Matching a desired mean nearest-neighbour distance across crystals of space group Pnnm

Among 11 crystals of space group Pnnm, we searched for one with a mean nearest-neighbour distance of 2.56 Å, within 0.04 Å, calculating one candidate at a time with MACE at the MACE-MPA-0 level.

For every candidate, the mean atomic mass was available beforehand and is given below.

| candidate | mean atomic mass (u) |
|---|---|
| InS | 73.44 |
| MgNb2S4 | 48.34 |
| Al2SiO5 | 20.26 |
| LaAuSe2 | 123.46 |
| CrB4 | 19.05 |
| MgB2C2 | 13.99 |
| NiSb2 | 100.74 |
| Mg3B2O6 | 17.32 |
| Pd2B | 74.55 |
| Hf2N | 123.66 |
| MgBe2B2O6 | 14.54 |

Since earlier results for crystals of space group Pnnm show that a higher mean atomic mass mostly goes with a larger mean nearest-neighbour distance, the candidates are chosen with this in mind.

Calculated first, Pd2B has a mean nearest-neighbour distance of 2.13 Å. With the result below the target, we turned to LaAuSe2, whose mean atomic mass of 123.46 u is higher, and found 2.61 Å. The value lies above the target, and the next candidate, NiSb2, has a lower mean atomic mass of 100.74 u. It yields 2.57 Å. The search therefore ends with this crystal, which is the one that was sought.